For Sr2ZrNbO6 (P4/mmm), we search for the pressure that gives a mean nearest-neighbour distance of 2.151 Å within 0.002 Å. The calculations use PBEsol in VASP 6.6.1. Only the settings 0, 3, 6 and 12 GPa are open to calculation.

We start at 0 GPa and obtain 2.193 Å. The current result is too high. It is known that pressure usually brings the atoms closer together. The search accordingly steps to 3 GPa, where the value becomes 2.181 Å.

A linear estimate from the last two runs places the target near 10.5 GPa. We run at 12 GPa, the closest setting available, and obtain 2.151 Å. The value falls within the tolerance, and the search concludes here.

The following table summarises all of these runs in the sequence in which they are carried out.

| pressure (GPa) | mean nearest-neighbour distance (Å) |
|---|---|
| 0 | 2.193 |
| 3 | 2.181 |
| 12 | 2.151 |